CuPd (CsCl type): density against pressure

For CuPd (CsCl type), the density is to be brought to 10.28 g/cm³ within 0.05 g/cm³ by choosing the pressure. Runs use PBE in VASP. Calculations are limited to 0, 5, 10 and 20 GPa.

Starting at 5 GPa, the value comes out at 10.61 g/cm³. The value so far is too high. Since pressure raises the density, the next setting is 0 GPa, on the side this points to. It gives 10.30 g/cm³. That is within the tolerance, so the search ends here.